Finding the strain along [100] under uniaxial stress that gives V2O5 (P2_1/m) the minimum optical phonon frequency I want

To find the strain along [100] under uniaxial stress at which V2O5 (P2_1/m) has a minimum optical phonon frequency of 81.6 cm⁻¹ (within 0.4 cm⁻¹), I ran a series of rVV10 calculations with the unnamed code. Only -1.2, 0, +1.2 and +2.4 % are available as settings for the runs.

A first calculation at 0 % comes out at 88.3 cm⁻¹. The result lies above the target, and a second run at -1.2 % is needed to see which way the value moves. It comes out at 89.8 cm⁻¹. The change went the wrong way, so the next run is at +1.2 %, on the other side. That yields 84.0 cm⁻¹. From a straight line through the last two runs, the target should be met at around +2.2 %. The closest setting is +2.4 %, and it gives 81.8 cm⁻¹. That meets the target within the tolerance, so we can stop here.

Putting the runs together in the order they were made gives the following table.

```
strain (%)  min. optical phonon at Γ (cm⁻¹)
0                                      88.3
-1.2                                   89.8
1.2                                    84.0
2.4                                    81.8
```